This section follows a search for the share of S replaced by Se at which the mean nearest-neighbour distance of Na2S3 (Cmc2_1) equals 2.5317 Å within 0.0100 Å, using r2SCAN in GPAW. The calculations can only be run at the following settings: 0, 16.7, 66.7, 83.3 and 100 %.

Our first run is at 0 %. It gives 2.4180 Å. Since the first run, made at the end of the range, gave a value that was too low, every setting that could raise it lies on the same side. We take 16.7 % next and find 2.4664 Å. The change was in the right direction, yet too small. Going further, to 83.3 %, gives 2.5921 Å. Drawing a straight line through the last two results, we expect the target near 51 %. We run the closest available setting, 66.7 %, and obtain 2.5303 Å. This is within the tolerance of the target, so the search ends here.